## Finding the pressure at which K2GaBO4 (F-43m) has a given minimum direct gap

Exercise: at which pressure does the minimum direct gap of K2GaBO4 (F-43m) reach 4.526 eV, within 0.020 eV? We answer this with calculations using SCAN in GPAW. Before these calculations, the structures had been relaxed with r2SCAN. The runs can be done at 0, 2.5, 5 and 7.5 GPa. No other settings are possible.

The first run is at 0 GPa. It gives 4.165 eV. Step 2. The value from the first run is too low. That run used an end setting, so all remaining settings lie on one side of it. We take 5 GPa next. The result is 4.415 eV. A linear estimate from the last two runs gives about 7.2 GPa. The nearest available setting is 7.5 GPa. There we get 4.527 eV. This is within the tolerance, so the search ends.